Search over 15 crystals that contain lead for a minimum direct gap of 3.02 eV, within 0.20 eV. One PBEsol calculation per candidate, run in VASP 6.6.1.

From earlier calculations, the formation energy of each candidate is known:

```
candidate	structure	formation energy (eV/atom)
LaPb2BiO6	R-3	-1.68
ZnPb4SeS4	Cm	-0.52
Cd3PbTe2Se2	Cm	-0.38
MgPb2S3	P-3m1	-0.81
Na2SnPbI6	P4/mmm	-0.82
Ca2PbF6	P-3m1	-3.41
MoPb2O5	C2/m	-1.70
Si4PbC5	Cm	0.15
PbSe2O5	P2_1/c	-1.00
Hf2SnPbO6	Amm2	-2.65
Cd2Pb6Se5S3	Pm	-0.51
Sr3PbF8	C2/m	-3.56
SnPb5Te6	C2/m	-0.36
Sn2Pb3O7	I4/mmm	-1.38
Pb3P2O8	R-3m	-1.96
```

The choice of candidates follows a trend seen earlier for crystals that contain lead. Those with a higher formation energy mostly have a smaller minimum direct gap.

The first candidate is Si4PbC5. Its minimum direct gap comes out as 1.04 eV.

Too low. PbSe2O5, whose formation energy is -1.00 eV/atom, is lower in formation energy and gives 3.01 eV.

This crystal matches the target within the tolerance, which ends the search after two runs.